We are given 13 crystals that contain carbon and need one with a minimum direct gap of 3.04 eV, to within 0.10 eV. Candidates are calculated one by one using r2SCAN in VASP. The mean nearest-neighbour distance of each candidate is known from earlier calculations and is listed in the table below.

```
candidate           mean nearest-neighbour distance (Å)
RbCdHCO3 (P-6m2)                                 1.7008
LaCN (C2/m)                                      1.7520
SiPbC2 (P6_3mc)                                  1.9722
Si8Ge7C (C2)                                     2.2416
CaP2C (R-3m)                                     1.9658
ScAlCO (R-3m)                                    1.9899
SiC7 (P3m1)                                      1.5745
AgCNO (R3m)                                      1.4945
Pb2CBr2O3 (P4/mbm)                               2.0293
RbAlC2O6 (R-3)                                   1.5054
Mg2C3 (Pnnm)                                     1.6703
SiC (Iba2)                                       1.7583
MnCO3 (R-3c)                                     1.4701
```

Since earlier results for crystals that contain carbon show that a larger mean nearest-neighbour distance mostly comes with a smaller minimum direct gap, the mean nearest-neighbour distance serves as a guide. We begin with CaP2C and obtain 1.05 eV. Too low, then. Next is Mg2C3, whose mean nearest-neighbour distance of 1.6703 Å is smaller, and it yields 2.98 eV. With this crystal the search ends after two runs.